Which pressure brings the volume per atom of ZrTi6N7 (R-3m) to 9.31 Å³, within 0.03 Å³, was established by successive PBE calculations with VASP. Only the settings 0, 5, 10 and 20 GPa can be examined, as the runs are restricted to these values.

The search begins at 0 GPa, where the value is 9.96 Å³. It is known that pressure lowers the volume per atom. As the result so far was too high, the search continued with 5 GPa, yielding 9.78 Å³. A linear estimate based on the two most recent runs places the target near 18.1 GPa, so the next calculation is made at 20 GPa, the closest available setting. It yields 9.33 Å³. This is close enough to the target of 9.31 Å³, and the search ended after three runs.